For MgO (rock salt), we want to find the biaxial strain in the (111) plane at which the volume per atom comes to 9.137 Å³, within 0.020 Å³. We answer this with calculations using PBEsol in GPAW 26.7.0. Only the following settings are open to us for calculations: -1.6, -0.8, 0, +0.8 and +1.6 %. Any answer must come from one of these.

As a starting point we choose 0 %, and the calculation gives 9.390 Å³.
Let us use what we know from physics. The current value is too high, and stretching a crystal usually gives it more volume. That points us toward -1.6 %, and the calculation gives 9.144 Å³.
That result lies within the tolerance, and we can stop here. The search took two runs.